For CF4 (C2/c), we want the pressure that gives a lattice parameter c of 7.64 Å within 0.05 Å. Calculations with SevenNet-0+D3(BJ) in SevenNet 0.13.0 settle this. Keep in mind that runs can be done only at 0, 2, 4, 6 and 8 GPa.

At 0 GPa, the first result is 8.45 Å. The value so far is too high. Since pressure usually shortens the lattice parameters, the next run uses 2 GPa, which gives 8.04 Å.

From the last two runs, a linear estimate places the target at about 4.0 GPa. At 4 GPa, the nearest available setting, we obtain 7.80 Å. A straight line through the two latest results hits the target at about 5.3 GPa. The closest setting is 6 GPa, with a result of 7.62 Å. That is close enough to the target of 7.64 Å, and the search stops.